At what strain along [111] under uniaxial stress does the uniaxial stress of SiGe (zinc blende) reach 1.84 GPa, within 0.40 GPa? We answer this with LDA calculations in CP2K. Only a fixed set of settings can be run: -2, -1, +1 and +2 %.

At +2 %, the first run gives 3.41 GPa.

With the value too high, we look to what we know: more stretching needs more tensile stress. This points to −1 %, which gives −1.78 GPa.

A straight line through the last two points meets the target at roughly +1.1 %. So we try +1 % next. The result is 1.73 GPa.

Good, that is within the tolerance. No more runs are needed.

All the runs above are gathered in the next table. The order is the order in which they were run.

| strain (%) | uniaxial stress (GPa) |
|---|---|
| 2 | 3.41 |
| −1 | −1.78 |
| 1 | 1.73 |